The question is at which strain along [100] under uniaxial stress the volume per atom of Li5TaO5 (C2/m) reaches 9.787 Å³, within 0.010 Å³. We answer it with PET-MAD-S 1.6 calculations in UPET. The settings we can actually compute are -1.6, -0.8, 0, +0.8 and +1.6 %, and no others.

Starting from 0 %, we obtain 9.680 Å³. We are too low at the moment. We know that stretching a crystal usually gives it more volume. That points to +1.6 %, which gives 9.784 Å³. This is close enough to 9.787 Å³, within the tolerance. The search ends after two runs.